This section searches 12 crystals that contain tin for one with a formation energy of −0.69 eV/atom, within 0.09 eV/atom, calculating one candidate at a time with RPBE in SIESTA 5.4.2. For each candidate, earlier calculations provide the volume per atom:

```
candidate           volume per atom (Å³)
ZrSn3S8 (R-3m)                     25.46
Si2Ge4SnPb (Cm)                    27.69
WSnO5 (Pm)                         14.24
CuAuSn8 (C222)                     26.73
ZrSi2SnO8 (Immm)                   10.68
SnSe (rock salt)                   29.53
SnO2 (P6_222)                      23.74
ZrGe2Sn (P-4m2)                    31.41
Sr2TiSnO6 (P4/mmm)                 13.48
SnPbSO2 (P4/mmm)                   18.64
SnO2 (I-42d)                       22.93
SiSnPbC (P3m1)                     23.68
```

For crystals that contain tin, earlier results point to a trend: a larger volume per atom mostly comes with a higher formation energy. The choice of candidates follows it. Starting with ZrGe2Sn, the calculation gives 0.23 eV/atom. Since the result is too high, the next candidate has a smaller volume per atom. ZrSn3S8, with 25.46 Å³, gives −0.70 eV/atom. That is close enough to −0.69 eV/atom, so the search stops after two runs.